For ZnBeTeSe (R3m), the strain along [0001] under uniaxial stress was sought at which the band gap equalled 1.346 eV to within 0.005 eV. The runs used LDA in GPAW. All structures used here had been relaxed beforehand with PBEsol. Calculations could be carried out only at 0, +1, +2 and +3 %.

At 0 %, the first run gave 1.368 eV.

A value that was too high came from the first run, which had used the setting at the end of the range. The search therefore continued with +2 % on the only side left, and this run gave 1.307 eV.

A straight line through the last two runs reached the target at about +0.7 %. The nearest setting available was +1 %, which gave 1.345 eV.

With the result within the tolerance around the target of 1.346 eV, the search was complete after three runs.